At which biaxial strain in the (0001) plane does the mean nearest-neighbour distance of Ge (P6_3/mmc) reach 2.42 Å, within 0.01 Å? Calculations with r2SCAN in GPAW 26.7.0 answer this. Keep in mind that the crystal can be computed at -2, -1, 0, +1 and +2 % only.

At −1 %, the first calculation gives 2.44 Å.

The value so far is too high. Since stretching a crystal usually moves its atoms apart, the next setting to try is −2 %, which gives 2.42 Å.

This meets the target of 2.42 Å within the tolerance, and the search ends.